This search goes through 16 crystals that contain molybdenum to find one with a longitudinal speed of sound of 5.157 km/s within 0.090 km/s. Candidates are calculated one by one using PET-OMAD-S in UPET 0.3.1.

Each candidate comes with a known mean atomic mass, listed below.

```
candidate,mean atomic mass (u)
HfWMoC3 (P3m1),82
WMoO5 (Amm2),51
TaNbMo2As8 (Cm),89
WMo6 (C2/m),109
IrMoO5 (Amm2),53
Ti2TaMoSi4 (Pmm2),61
TaMoC2 (Pmm2),75
AgMo3 (P4/mmm),99
Mo6C5 (C2/m),58
Ti2Pd3MoGe3 (Amm2),81
InMo3Te3 (P6_3/m),112
GaMo6Sb (Pm-3),96
NbMo2 (I4/mmm),95
Ta2WMoN4 (P3m1),87
WMo2Si6 (C222),60
Mo3P2C (R32),60
```

We can use a trend from earlier results here. For crystals that contain molybdenum, those with a higher mean atomic mass mostly have a lower longitudinal speed of sound.

For Ti2TaMoSi4, the first crystal we try, the result is 5.970 km/s. Too high. We pick TaMoC2, whose mean atomic mass is higher at 75 u, and obtain 6.689 km/s. The result for TaMoC2 breaks the rule of thumb, a reminder that the mean atomic mass is not the only factor. The search continues. To bring the result down, we choose AgMo3, whose mean atomic mass of 99 u is higher. Its result is 5.124 km/s. This is the one we were looking for, found after three runs.